At which share of In replaced by Ga does the volume per atom of InSb (zinc blende) come to 34.7 Å³, within 0.3 Å³? We answer this with PBE calculations in Quantum ESPRESSO. Calculations are available only at 0, 25, 50, 75 and 100 %.

The calculation at 75 %, the starting point, gives 31.5 Å³. With the value too low and only one point available, the direction is unclear. A second run at 25 % gives 34.7 Å³. This result lies within the tolerance, which ends the search after two runs.